Among 8 crystals with the zinc-blende structure, one with a volume per atom of 25.6 Å³ (tolerance 0.4 Å³) is sought. Candidates are calculated one by one using PBEsol+D3(BJ)+ATM in GPAW. The known mean atomic mass of each candidate is listed below.

| candidate | mean atomic mass (u) |
|---|---|
| BAs | 43 |
| BP | 21 |
| ZnSe | 72 |
| CuI | 95 |
| ZnS | 49 |
| BN | 12 |
| GaN | 42 |
| MgS | 28 |

The choice of candidates follows a trend seen earlier for crystals with the zinc-blende structure. Where the mean atomic mass is higher, the volume per atom is mostly larger as well. The search begins with BAs, for which the result is 13.3 Å³. This is too low, so a crystal with a higher mean atomic mass is next: CuI, with 95 u. It gives 25.8 Å³. This crystal meets the target, and no further candidates need to be checked.